## Control of minimum direct gap in GaIn3Se4 (single layer) by strain along the line at right angles to a shortest lattice vector under uniaxial stress

This section searches for the strain along the line at right angles to a shortest lattice vector under uniaxial stress that gives GaIn3Se4 (single layer) a minimum direct gap of 1.42 eV, with a tolerance of 0.02 eV. All runs use PBE, as implemented in SIESTA. Calculations are available only at 0, +1.2, +2.4 and +4.8 %.

The search begins at 0 %, with a result of 1.59 eV. With the extreme setting already giving too high a value, only settings in one direction are left to test. Next is +1.2 %, with a result of 1.51 eV. A linear estimate from the last two runs places the target near +2.5 %. The closest setting that can be run is +2.4 %, and it gives 1.43 eV. With this result inside the tolerance, the search is complete after three runs.